A search among crystals of space group Pm for a chosen mean nearest-neighbour distance

My question here is which of 11 crystals of space group Pm reaches a mean nearest-neighbour distance of 1.9858 Å, with a tolerance of 0.0300 Å. I answered it by calculating candidates one after another with MACE-MPA-0 in MACE.

The table below gives the mean atomic mass of every candidate, which was known before the search began.

| candidate | mean atomic mass (u) |
|---|---|
| AlGaIn2As2N2 | 63.03 |
| Si3Ge2SnN8 | 32.88 |
| ZrHfTi4N6 | 45.44 |
| Mg4Se3S | 45.77 |
| HfNb2NiSi4 | 66.92 |
| NiCu3Au2Sn2 | 110.09 |
| AlIn3Sb3As | 101.46 |
| Ta4NbCr3C4 | 85.06 |
| HfTaSiGe | 115.04 |
| HfCoSiGe | 84.53 |
| Al8SbAs7 | 53.88 |

For crystals of space group Pm, previous results indicate that the mean nearest-neighbour distance is mostly larger when the mean atomic mass is higher. This tells me which candidate to take next.

The first candidate is HfNb2NiSi4, with a mean nearest-neighbour distance of 2.4362 Å. This is too high, so I turned to a crystal with a lower mean atomic mass: Si3Ge2SnN8, whose mean atomic mass is 32.88 u. It gives 1.7906 Å. On a linear estimate, the target corresponds to a mean atomic mass of about 43.17 u. Among the candidates not yet tried, ZrHfTi4N6 is closest with 45.44 u. Its result is 2.1515 Å. In all, I made three runs in this search. On the evidence of those runs and of the rule by which candidates were chosen, the crystal I was seeking should have a mean atomic mass between 32.88 u and 45.44 u, but no candidate left untried lies in that interval. The closest value among my results was 2.1515 Å, obtained for ZrHfTi4N6.